### A target Young's modulus among crystals that contain gallium

We search 12 crystals that contain gallium for a Young's modulus of 86 GPa, within 7 GPa, calculating one candidate after another with SevenNet-l3i5 in SevenNet. Earlier calculations provide the formation energy for every candidate, listed in the following table.

```
candidate           formation energy (eV/atom)
Ga2InAs2N (P3m1)                          0.00
LaGa2BiO6 (P4/mmm)                       −1.97
Al2Ga3InP6 (Pm)                          −0.46
GaInSb2 (P3m1)                           −0.11
ScAlGaInS6 (R3)                          −0.96
Mg3AlGaO6 (R3m)                          −2.46
Ga4In2AsP5 (Cm)                          −0.33
Y3Al4GaO12 (R3)                          −3.02
GaInO3 (P6_3/mmc)                        −1.72
AlGaO3 (R3c)                             −2.41
Sc2AlGaAs4 (Amm2)                        −0.57
AlGaIn2O4 (P-3m1)                        −1.72
```

Earlier results for crystals that contain gallium show that those with a higher formation energy mostly have a lower Young's modulus. We use this to choose the next candidate. The first calculation, for LaGa2BiO6, gives a Young's modulus of 220 GPa. Too high, which points to a higher formation energy. Ga4In2AsP5, at −0.33 eV/atom, gives 91 GPa. The search stops with this crystal, since it is the one we were looking for.